Out of 12 crystals that contain tungsten, we want the one with a density of states near the Fermi level of 0.778 states/eV per atom, within 0.020 states/eV per atom. Candidates are calculated in turn with TPSS, using VASP. The atoms sit where a prior r2SCAN relaxation put them.

For all candidates the mean atomic mass is known in advance:

| candidate | structure | mean atomic mass (u) |
|---|---|---|
| WP2 | Cmc2_1 | 81.9 |
| ZrHfW2Mo2 | Imm2 | 138.2 |
| Ba2MgWS6 | Fm-3m | 67.5 |
| TaNbW2C2N2 | Pmm2 | 86.7 |
| TaW2N3 | R32 | 98.4 |
| WMoSbP3 | Cm | 82.4 |
| ZrW3Si5 | Cm | 87.0 |
| PtW2Si3 | Cm | 107.8 |
| TaW3Si5 | Cm | 97.0 |
| ZrHfWC | P-6m2 | 116.4 |
| Pt2W3Si4 | C2/m | 117.1 |
| PtRu2W | Amm2 | 145.3 |

Earlier results for crystals that contain tungsten show that those with a higher mean atomic mass mostly have a higher density of states near the Fermi level. We use this to choose the next candidate.

For ZrW3Si5, the first candidate, the density of states near the Fermi level is 0.387 states/eV per atom.

That is too low, so the next pick has a higher mean atomic mass: Pt2W3Si4, at 117.1 u. It gives 0.493 states/eV per atom.

Below the target, so a higher mean atomic mass is next: PtRu2W with 145.3 u. Result: 0.765 states/eV per atom.

That matches the target 0.778 states/eV per atom within the tolerance, so this is the crystal we wanted.